Among 12 crystals that contain indium, one with a formation energy of -2.13 eV/atom is sought. The tolerance is 0.06 eV/atom. Calculations use r2SCAN in VASP 6.6.1 and cover one candidate per run.

The volume per atom of each candidate is known from earlier calculations. The values are listed below.

```
candidate	structure	volume per atom (Å³)
InIrP	half-Heusler	18.6
InAg	Fd-3m	21.0
AlInAg2W4O16	P2	12.1
In2SbAs	P-6m2	25.9
Ga3InAs2P2	Cm	22.8
Sc2GaInN4	P-42m	14.0
Y3In4N7	C2/m	13.5
GaIn3Te2S2	F222	29.1
InAlSb2	R3m	32.3
In4SbAs2P	P3m1	29.4
Cr2In	I4/mmm	14.3
YScInN3	I4mm	13.0
```

Earlier results cover crystals that contain indium. Within this group, the formation energy is mostly higher when the volume per atom is larger. This trend guides the next choice. The first candidate is Sc2GaInN4. Its formation energy comes out as -1.08 eV/atom. The value lies above the target. So the next candidate should have a smaller volume per atom. AlInAg2W4O16 is chosen, at 12.1 Å³. Its result is -2.11 eV/atom. The tolerance is met. This crystal is the result of the search.